# Candidates for a target formation energy among crystals of space group P3m1 that contain sulfur

Objective: identify which of 10 crystals of space group P3m1 that contain sulfur has a formation energy of -0.5811 eV/atom, within 0.0070 eV/atom. The formation energy is calculated with PBE+D4 in CP2K, one candidate at a time.

Mean nearest-neighbour distance for each candidate, from earlier calculations:

| candidate | mean nearest-neighbour distance (Å) |
|---|---|
| In2Se2S | 2.6721 |
| Cd2HgSeS2 | 2.5744 |
| Al4TeSe2S | 2.4744 |
| Zn3HgSe2S2 | 2.4176 |
| GaTlSeS | 2.5487 |
| ZnCd5Se3S3 | 2.5352 |
| Cd3HgSe2S2 | 2.5952 |
| In4TeSe2S | 2.6869 |
| LiGaSeS | 2.4046 |
| GaInSeS | 2.5063 |

For crystals of space group P3m1 that contain sulfur, earlier results show that those with a larger mean nearest-neighbour distance mostly have a higher formation energy. The next candidate is chosen on this basis.

First run: Al4TeSe2S, giving -0.6162 eV/atom.

To raise the value, a crystal with a larger mean nearest-neighbour distance is taken: GaInSeS, at 2.5063 Å. Its result is -0.5790 eV/atom.

This crystal is the one sought. The search is complete.